A target band gap among crystals of space group P3m1

Among 11 crystals of space group P3m1, one with a band gap of 1.79 eV, within 0.07 eV, is wanted. Calculations with PBEsol+SOC in VASP 6.6.1 treat one candidate at a time. Before these calculations, the structures were relaxed with PBEsol. The candidates and their known mean atomic masses appear in the table.

| candidate | mean atomic mass (u) |
|---|---|
| BaGaGeH | 70 |
| Si3GeC4 | 26 |
| YAlN2 | 36 |
| Si2Sn3Pb3 | 129 |
| Si2Sn3C3 | 56 |
| YAlInN3 | 45 |
| MnHgSeS | 92 |
| MgGeN2 | 31 |
| SnGeSiC | 58 |
| TaGeSnC | 96 |
| GdInO3 | 64 |

Among crystals of space group P3m1, a higher mean atomic mass has in earlier results mostly gone together with a smaller band gap. The search draws on this tendency.

1. A first calculation for YAlInN3 gives a band gap of 1.51 eV.
2. The value lies below the target. A lower mean atomic mass is called for, and YAlN2, at 36 u, gives 1.76 eV.

With this result the target is met within the tolerance. This crystal is the answer, and the search took two runs.